Among 9 crystals that contain vanadium, we looked for a crystal whose formation energy came to -0.490 eV/atom, to within 0.020 eV/atom, running PBE in GPAW 26.7.0 for one candidate at a time.

For every candidate the mean atomic mass was on hand from the start, listed in the table below.

| candidate | structure | mean atomic mass (u) |
|---|---|---|
| V3Co4MoSi4 | P-43m | 49.74 |
| VFeNiSi | I-4m2 | 48.39 |
| TaV5N6 | P-6m2 | 43.31 |
| TaVB4 | Immm | 45.86 |
| VCo2NiSi2 | Pmn2_1 | 47.28 |
| HfTi2VSi4 | Pmmm | 54.69 |
| VAs | Pnma | 62.93 |
| V4GeSn3H4 | P-6m2 | 53.05 |
| TiVP2 | Imm2 | 40.19 |

For crystals that contain vanadium, earlier results suggested that when the mean atomic mass was higher, the formation energy was mostly higher too. That steered the choice.

1. Our first calculation was for HfTi2VSi4 and gave a formation energy of -0.417 eV/atom.
2. The value was too high. Next came V3Co4MoSi4, a crystal with a lower mean atomic mass (49.74 u), and it gave -0.476 eV/atom.

That matched -0.490 eV/atom, which made this the crystal we had been after.